Objective: the biaxial strain in the (001) plane at which Li2PdH4 (I4/mmm) has a minimum direct gap of 2.050 eV, to within 0.007 eV. Method: PBEsol as implemented in GPAW. Calculations are available only at the following settings: -3, -1.5, 0, +1.5 and +3 %.

The search starts at 0 %, giving 2.002 eV.

This is below the target. A second run at +1.5 % establishes the direction and gives 1.978 eV.

A linear fit to the two most recent results places the target near -3.0 %. At -3 %, the nearest setting available, the result is 2.062 eV.

The results at -3 % and 0 % bracket the target. A run at -1.5 %, between them, yields 2.029 eV.

No setting meets the tolerance. The target of 2.050 eV lies between the results for -3 % and -1.5 %, which are neighbouring settings, but neither result is close enough. The closest is -3 %, at 2.062 eV. Linear interpolation between the two places the target at about -2.5 %.